We are looking for a crystal among 11 iodine-doped crystals with a substitution energy of -0.4 eV, give or take 0.1 eV. Each candidate is calculated in turn with LDA in CP2K 2026.2. Earlier calculations give the distance to the site's neighbours for each candidate:

| candidate | crystal structure | defect | mean distance to neighbours (Å) |
|---|---|---|---|
| TeSe | P3_221 | I-doped, +1.6% biaxial strain in the (0001) plane, cell of 24 atoms | 3.0615 |
| MoSeS | Pm | I-doped, cell of 24 atoms | 2.7706 |
| Ti2Se3S | P3m1 | I-doped, cell of 24 atoms | 2.7618 |
| CdHgSeS | P3m1 | I-doped, cell of 36 atoms | 2.9700 |
| ZnCdSeS | R3m | I-doped, cell of 28 atoms | 2.8406 |
| Bi2Sb4Te9 | P-1 | I-doped, cell of 30 atoms | 3.2167 |
| GeTe | R3m | I-doped, cell of 32 atoms | 3.0778 |
| GeBi2Sb2Te7 | P-3m1 | I-doped, cell of 36 atoms | 3.2080 |
| CdHg2Te3 | P3m1 | I-doped, cell of 24 atoms | 3.0667 |
| Sn3Se4S2 | P-3m1 | I-doped, cell of 36 atoms | 3.0261 |
| Al8Se7S | Pm | I-doped, cell of 32 atoms | 2.8083 |

To choose among the candidates, we lean on earlier results for iodine-doped crystals. In those, a larger distance to the site's neighbours mostly came with a lower substitution energy.

The first candidate, I-doped ZnCdSeS, gives 1.1 eV. That is too high. The next candidate, I-doped Bi2Sb4Te9, has a larger distance to the site's neighbours (3.2167 Å) and gives -0.4 eV. The result falls inside the tolerance, so this crystal is the one we were after.